Strain along [001] under uniaxial stress as a control on the transverse strain of SnSe (rock salt)

We sought the strain along [001] under uniaxial stress at which the transverse strain of SnSe (rock salt) reached -0.13 % to within 0.01 %, using PBE calculations in the unnamed code. The search was limited to the settings for which runs were possible, namely -1.5, -0.75, +0.75 and +1.5 %.

We started at -0.75 %, which gave 0.06 %.

The value was too high. Since a crystal that is stretched in one direction usually shrinks across it, the next run used +1.5 %, which gave -0.13 %.

This met the target of -0.13 % within the tolerance after two runs in total.